# The strain along [11-20] under uniaxial stress required for a prescribed band gap in ScAlO3 (R3m)

This search targets a band gap of 4.085 eV (within 0.005 eV) for ScAlO3 (R3m) by varying the strain along [11-20] under uniaxial stress. All runs use PBEsol in VASP. Only the settings -2, -1, 0, +1 and +2 % could be computed, so the answer has to be chosen from among them.

I begin at 0 %, where I find 4.036 eV. The value lies below the target. With only one point I cannot tell the direction, so I try +2 % next and obtain 4.085 eV. The result agrees with 4.085 eV within the tolerance, which concluded the search. In total I made two runs.